Picking, from sheets that contain boron, a crystal with a chosen ionisation energy

Problem: which of 9 sheets that contain boron has an ionisation energy of 5.0 eV, within 0.1 eV? The ionisation energy is calculated for one candidate at a time with LDA in CP2K. Here are the candidates together with their band gap, taken from earlier calculations.

```
candidate,form,band gap (eV)
B2SbN,single layer,0.24
AlBN2,single layer,4.09
BP,single layer,0.83
Al3BN4,single layer,3.42
AlBP2,single layer,1.63
AlBSb2,single layer,0.86
BAs,3 layers,0.62
BN,5 layers,4.28
AlB3N4,single layer,4.45
```

Among sheets that contain boron, earlier results show that the ionisation energy is mostly higher where the band gap is larger. This rule guides the search.

Starting with Al3BN4, the calculation gives an ionisation energy of 5.6 eV. To bring the value down, AlBSb2 is calculated (band gap 0.86 eV, smaller): 5.0 eV. With this crystal the search ends after two runs.